### Search for a prescribed band gap among crystals that contain sulfur

HSE06@PBE calculations in GPAW 26.7.0, one candidate at a time, are used to find which of 10 crystals that contain sulfur reaches a band gap of 1.265 eV within 0.040 eV. The underlying crystal structures were obtained by relaxation with PBE+D3(BJ). The table gives the known mean atomic mass of every candidate.

```
candidate	structure	mean atomic mass (u)
W4Se5S3	Cm	102.20
Ga4GeS8	C2/m	46.77
W3MoSe4S4	P3m1	90.97
PtSn2SeS5	P3m1	74.64
In6Te2SeS3	Cm	93.27
SiSeS	Pban	46.37
Ga8Te3Se3S2	Cm	77.60
SnP2S6	R3	41.45
Ga4In4Se7S	P3m1	82.69
ZrHf2TeSeS4	Cm	87.00
```

The choice is guided by earlier results for crystals that contain sulfur: those with a higher mean atomic mass mostly have a smaller band gap.

The first candidate, In6Te2SeS3, gives 0.753 eV. To raise the result, the next candidate has a lower mean atomic mass: Ga8Te3Se3S2 at 77.60 u, yielding 1.278 eV. This crystal fulfils the requirement, and the search is complete after two runs.